PET-OMAD-S+D3(BJ) calculations with UPET locate the biaxial strain in the (11-20) plane giving In2O3 (R-3c) a density of 7.22 g/cm³ (tolerance 0.01 g/cm³). The accessible settings are restricted to -1.5, -0.75, 0, +0.75 and +1.5 %.

Starting at 0 % gives 7.33 g/cm³. The value is too high. Since stretching a crystal usually lowers its density, the next setting is +0.75 %, which gives 7.28 g/cm³. A straight line through the last two runs reaches the target at about +1.65 %. The nearest available setting, +1.5 %, gives 7.22 g/cm³. The result lies within tolerance, so the search stops after three runs.